A target effective hole mass among crystals that contain yttrium

We seek, among 11 crystals that contain yttrium, a crystal whose effective hole mass is 2.010 mₑ, to within 0.060 mₑ. Candidates are calculated one after another with LDA in GPAW 26.7.0. Before these calculations, the structures were relaxed with PBE.

Previous calculations supply the band gap for all candidates. They are listed below.

```
candidate         band gap (eV)
YInN2 (R-3m)              1.428
LaYAl2O6 (P-3m1)          3.317
YGaIn2N4 (Cm)             0.390
YGa5N6 (P3m1)             1.589
CaYGaO4 (I4mm)            3.675
YNbO4 (Cmmm)              2.176
YScAl2O6 (P-3m1)          3.737
YAl5N6 (P3m1)             2.526
YAl2GaO6 (R3)             3.900
LuYAl2O6 (P-3m1)          3.376
YAl2InN4 (Pmm2)           0.458
```

For crystals that contain yttrium, previous results link the two properties. A larger band gap usually comes with a larger effective hole mass. This guides the choice.

1. The search starts with YAl5N6. The result is 0.919 mₑ.
2. The value lies below the target. A larger band gap is called for, and YAl2GaO6, at 3.900 eV, gives 2.051 mₑ.

The tolerance is satisfied. The search ends with this crystal.